Our task is to locate the biaxial strain in the (001) plane that brings the volume per atom of CuBiS2 (Pnma) to 23.07 Å³, within 0.03 Å³, by means of PET-OMat-S calculations in UPET. The admissible settings for a run are 0, +1.2, +2.4 and +3.6 %. No other values can be treated.

Starting at 0 %, we obtain 22.38 Å³. We know from physics that stretching a crystal usually gives it more volume. With the present value too low, the appropriate next setting is +1.2 %, and the calculation there gives 22.61 Å³. From a linear estimate based on the last two runs, the target should be reached at about +3.6 %. The run at +3.6 %, the nearest possible setting, gives 23.05 Å³. This agrees with the target within the tolerance, and the search concludes.